### The biaxial strain in the (001) plane at which TiTa2Nb2N5 (C2/m) reaches a target mean nearest-neighbour distance

At which biaxial strain in the (001) plane does the mean nearest-neighbour distance of TiTa2Nb2N5 (C2/m) come to 2.1399 Å, within 0.0010 Å? I answered this with calculations using PBE in VASP 6.6.1. Only -1, -0.5, 0, +0.5 and +1 % can be used as settings.

I started at 0 %, which gives 2.1460 Å. I found the value to be too high. As stretching a crystal usually moves its atoms apart, the next setting to try was −1 %, and it gave 2.1349 Å. A straight line through the last two runs reaches the target at about −0.55 %. The nearest available setting is −0.5 %, which gives 2.1404 Å. The value is within the tolerance, so the search was complete after three runs.

All runs discussed above are listed in the table that follows, from first to last.

| strain (%) | mean nearest-neighbour distance (Å) |
|---|---|
| 0 | 2.1460 |
| −1 | 2.1349 |
| −0.5 | 2.1404 |